Question: which of 10 crystals of space group P3m1 has an effective hole mass of 0.31 mₑ, within 0.02 mₑ? The effective hole mass is calculated with r2SCAN in GPAW 26.7.0, one candidate at a time.

Earlier calculations give the minimum direct gap of each candidate:

| candidate | minimum direct gap (eV) |
|---|---|
| Cu2BrCl | 0.894 |
| MgCd7Se8 | 1.211 |
| Zn5PbTe6 | 1.394 |
| GaBP2 | 1.240 |
| YScGaN3 | 2.236 |
| BePb2SeS2 | 1.497 |
| GeC5 | 2.817 |
| LiSbS2 | 1.095 |
| GaBN2 | 3.643 |
| YScO3 | 4.516 |

In earlier data on crystals of space group P3m1, candidates whose minimum direct gap is larger mostly also have an effective hole mass that is larger. The next pick relies on this.

1. Run 1 is Zn5PbTe6. Its effective hole mass comes out as 0.35 mₑ.
2. That is too high. So the next candidate has a smaller minimum direct gap: GaBP2, with 1.240 eV. It gives 0.32 mₑ.

With 0.32 mₑ, GaBP2 is close enough to 0.31 mₑ. The search ends after two runs.